# Selecting from crystals that contain silver by transverse speed of sound

Sought: a crystal among 9 crystals that contain silver with a transverse speed of sound of 1.77 km/s, to within 0.03 km/s. Calculations use PET-OMAD-S in UPET 0.3.1, one candidate after another.

From earlier calculations, the volume per atom of every candidate is already known.

```
candidate     structure  volume per atom (Å³)
AgSbSeS             R3m                 21.47
LiIn2AgTe4          I-4                 32.69
In3AgSbAsSe2         Pm                 29.29
Sc4CuAg3          Im-3m                 18.67
InAgI2           I4/mcm                 31.27
Al2CuAgS4           I-4                 19.32
ZnAg2SnS4         I-42m                 22.25
CdAg2SnS4        Pmn2_1                 23.77
Ag3RhSn4           P2/m                 21.40
```

The choice rests on earlier results for crystals that contain silver, in which a larger volume per atom mostly comes with a lower transverse speed of sound.

1. First up is Al2CuAgS4, with a result of 2.54 km/s.
2. The result is too high. Next is In3AgSbAsSe2, whose volume per atom is larger at 29.29 Å³, and it gives 1.73 km/s.
3. That lies below the target. Choosing a smaller volume per atom leads to CdAg2SnS4, at 23.77 Å³, which gives 1.76 km/s.

This crystal meets the target within the tolerance, which ends the search.